The goal is a band gap of 2.0 eV, to within 0.1 eV, among 9 crystals that contain magnesium. Candidates are calculated one after another with PBEsol in VASP. The candidates and their mean nearest-neighbour distances, as obtained in earlier calculations:

\begin{tabular}{lrr}
\hline
candidate & structure & mean nearest-neighbour distance (Å) \\
\hline
BaMg2Sb2 & P4/nmm & 3.02 \\
MgZn3Te4 & Pm & 2.65 \\
MgTa2O6 & Amm2 & 1.87 \\
MgZnO2 & Pmmm & 2.11 \\
MgMoN2 & P-6m2 & 2.10 \\
MgIn4CuS8 & F-43m & 2.43 \\
Mg3Sc & Imm2 & 3.11 \\
MgZnCdTeSe2 & Cmc2\_1 & 2.55 \\
MgB2C2 & P-3m1 & 1.79 \\
\hline
\end{tabular}

In earlier results for crystals that contain magnesium, mean nearest-neighbour distances and band gaps mostly move in opposite directions: a larger mean nearest-neighbour distance, a smaller band gap. The selection follows this trend. MgIn4CuS8 comes first and gives 0.0 eV. Below the target. Next is MgB2C2, whose mean nearest-neighbour distance is smaller at 1.79 Å, with a result of 2.0 eV. The crystal fits the target 2.0 eV. The search is finished.